# The volume per atom needed for a set pressure of Pd (bcc)

For Pd (bcc), find the volume per atom that gives a pressure of 1.8 GPa, within 0.7 GPa. Method RPBE, program VASP. Choice of setting is restricted to 14.663, 15.301, 15.548, 15.94, 16.575 and 17.213 Å³.

First run at 16.575 Å³: -5.2 GPa. So far the value is too low. It is known that a smaller volume means a higher pressure, so the next run uses 15.94 Å³ and gives -0.2 GPa. By a linear estimate the target lies at about 15.69 Å³. Next run at 15.548 Å³, the nearest setting: 3.1 GPa. No setting meets the target. The target of 1.8 GPa lies between the results for 15.548 Å³ and 15.94 Å³, but neither is within tolerance. Closest is 15.548 Å³, with 3.1 GPa. A straight line between the two results reaches the target at about 15.70 Å³.